The search covers 14 germanium-doped crystals and seeks a substitution energy of 0.93 eV, within 0.10 eV. The substitution energy of each candidate is calculated separately with PET-OMat-S in UPET 0.3.1.

For each candidate, the distance to the site's neighbours is known from earlier calculations and is given below.

| candidate | crystal structure | defect | mean distance to neighbours (Å) |
|---|---|---|---|
| CdAg2SiS4 | Pmn2_1 | Ge-doped, cell of 32 atoms | 2.26 |
| Al2GaInN4 | Pm | Ge-doped, cell of 32 atoms | 1.93 |
| HfTi3Si8 | C222 | Ge-doped, cell of 24 atoms | 2.73 |
| AuSnSb | P2_13 | Ge-doped, cell of 24 atoms | 2.70 |
| AlB2P3 | Cmc2_1 | Ge-doped, cell of 72 atoms | 2.37 |
| Al3Ag | C2/m | Ge-doped, cell of 36 atoms | 2.91 |
| InTlP2S7 | C2 | Ge-doped, cell of 33 atoms | 2.24 |
| Li2PNO2 | Cmc2_1 | Ge-doped, cell of 36 atoms | 1.80 |
| Ca2In2O5 | Ima2 | Ge-doped, cell of 36 atoms | 1.82 |
| InBSb2 | P-4m2 | Ge-doped, cell of 32 atoms | 2.71 |
| Ga5InP6 | P3m1 | Ge-doped, cell of 36 atoms | 2.39 |
| Al3GaIn3As7 | R3m | Ge-doped, cell of 42 atoms | 2.49 |
| Zr5Si3 | P6_3/mcm | Ge-doped, cell of 48 atoms | 2.96 |
| AlGaSbAs | R3m | Ge-doped, +2% biaxial strain in the (0001) plane, cell of 28 atoms | 2.52 |

For germanium-doped crystals, earlier results indicate that the distance to the site's neighbours and the substitution energy mostly move in opposite directions: a larger distance to the site's neighbours tends to accompany a smaller value of substitution energy. The choice of candidates follows this.

The search starts with Ge-doped Ga5InP6, whose substitution energy comes out as 1.10 eV. Too high a value calls for a larger distance to the site's neighbours, so Ge-doped Al3GaIn3As7 (2.49 Å) follows. It gives 1.12 eV. The result for Ge-doped Al3GaIn3As7 moved away from the target, against the rule of thumb, so the distance to the site's neighbours does not account for everything. The search continues. To bring the value down, the next candidate is Ge-doped AlGaSbAs, with a larger distance to the site's neighbours of 2.52 Å. Its result is 0.95 eV. This is the crystal that was looked for, and the search ends.